I searched for the biaxial strain in the (0001) plane at which the calculated volume per atom of AlGa2N3 (P3m1) equals 10.90 Å³ within 0.03 Å³. All runs used PET-OMAD-S in UPET. Only a fixed set of settings could be run, namely -1, 0, +1 and +2 %.

My first calculation was made at 0 % and gave 11.08 Å³.

The last result was too high, and because stretching a crystal usually gives it more volume, the following run used -1 %. It returned 10.91 Å³.

Since this value lies within the tolerance, no further runs were needed, and the search took two runs in total.